The aim is to find, among 14 crystals that contain tin, a crystal whose density is 5.82 g/cm³ within 0.20 g/cm³. Each candidate is calculated in turn with r2SCAN in GPAW 26.7.0.

The candidates and their known mean atomic masses are listed below.

| candidate | structure | mean atomic mass (u) |
|---|---|---|
| Zr10AlGaSn6 | P-31m | 95.6 |
| Si4SnC5 | P3m1 | 29.1 |
| AgAuSn6Bi2 | P2 | 143.5 |
| ScTaSn2O6 | Fm-3m | 55.9 |
| CuPd2Sn | P-6m2 | 98.8 |
| Si3Ge2Sn | Cm | 58.0 |
| Ge2SnSe3 | P4/mmm | 83.5 |
| Ca3SnO | Pm-3m | 51.0 |
| Hf2Sn2SeS7 | Cm | 74.8 |
| Li2CdSn | P-6m2 | 61.2 |
| Si10GeSn5 | P2 | 59.2 |
| Li2AgSn | F-43m | 60.1 |
| MgSnP2 | R3m | 51.2 |
| Si4GeSn2C5 | Cm | 40.2 |

For crystals that contain tin, earlier results link the mean atomic mass to the density. Those with a higher mean atomic mass mostly have a higher density. The search makes use of this trend.

Candidate 1 is Hf2Sn2SeS7. Its density is 5.20 g/cm³.

Too low a result calls for a higher mean atomic mass. The candidate Ge2SnSe3, at 83.5 u, gives 5.81 g/cm³.

This crystal meets the target within the tolerance. The search is complete.